Among 8 crystals of the CsCl type, one with a Fermi velocity of 5.932 ×10⁵ m/s, to within 0.200 ×10⁵ m/s, is sought. Each candidate is calculated in turn with AM05 in SIESTA 5.4.2. Earlier calculations give the volume per atom for every candidate, as listed below.

| candidate | volume per atom (Å³) |
|---|---|
| FeNi | 11.0 |
| AlCu | 12.9 |
| NiPt | 12.7 |
| CoSi | 10.4 |
| BaCd | 35.3 |
| LiMg | 20.0 |
| GaCo | 11.5 |
| CaCd | 26.4 |

For crystals of the CsCl type, earlier results link the volume per atom to the Fermi velocity: where the volume per atom is larger, the Fermi velocity is mostly higher. The choice of candidates follows this.

AlCu comes first and gives a Fermi velocity of 8.553 ×10⁵ m/s.

With the value too high, the next candidate is CoSi, with a smaller volume per atom (10.4 Å³). It yields 2.594 ×10⁵ m/s.

By a straight line through the two latest results, the target lies near a volume per atom of 11.8 Å³. The nearest remaining candidate is GaCo, with 11.5 Å³, which gives 2.753 ×10⁵ m/s.

The target lies above this value, so NiPt, at a larger volume per atom of 12.7 Å³, is calculated next: 3.234 ×10⁵ m/s.

Over four runs, no crystal with the wanted volume per atom was found. The rule guiding the search, together with the results, puts this value between 12.7 Å³ and 12.9 Å³. None of the untried candidates lies in that interval. AlCu came closest, at 8.553 ×10⁵ m/s.